I search 15 crystals of space group Pm that contain germanium for a mean nearest-neighbour distance of 2.47 Å, within 0.03 Å. Each candidate gets its own LDA calculation in VASP.

For each candidate, the mean atomic mass is already known. The table gives it.

| candidate | mean atomic mass (u) |
|---|---|
| Ni2PtRuGe4 | 88.01 |
| CoNi2PdGe4 | 71.66 |
| Ge2SiN4 | 32.77 |
| HfSi4GeN8 | 33.97 |
| PdPt3Ge4 | 122.77 |
| Ge3Sn3N8 | 49.01 |
| Pd4Si3Ge | 72.82 |
| Pd4Ge2SnPb | 112.11 |
| HfGe3Sn4N8 | 61.45 |
| NiPtSiGe | 88.62 |
| Ni4Si3Ge | 48.96 |
| Hf2GeSnO8 | 56.36 |
| PdIrSiGe | 99.84 |
| PdPtSiGe | 100.55 |
| Pt4Si3Ge | 117.15 |

Earlier results for crystals of space group Pm that contain germanium show that those with a higher mean atomic mass mostly have a larger mean nearest-neighbour distance, and I use that to guide the choice. First comes NiPtSiGe. Its mean nearest-neighbour distance is 2.34 Å. Since the result lies below the target, I pick PdPtSiGe, whose mean atomic mass is higher at 100.55 u. It gives 2.44 Å. It falls within the tolerance, so this crystal is the one, found after two runs.